Here we search for the share of Pb replaced by Si that gives ZnPbCl6 (single layer) an electron affinity of 5.997 eV, to within 0.006 eV. The calculations are done with HSE06@PBE, using GPAW. The crystal structures used here were relaxed beforehand with a different method, r2SCAN. The settings available to us are limited to 0, 33.3, 66.7 and 100 %, so the search has to stay within these values.

Our first calculation is at 33.3 %, and the result is 5.984 eV.

The value is below the target. With only one result, we do not yet know which direction raises it, so we try 0 % next and get 6.000 eV. We have reached 5.997 eV within the tolerance, and the search ends here.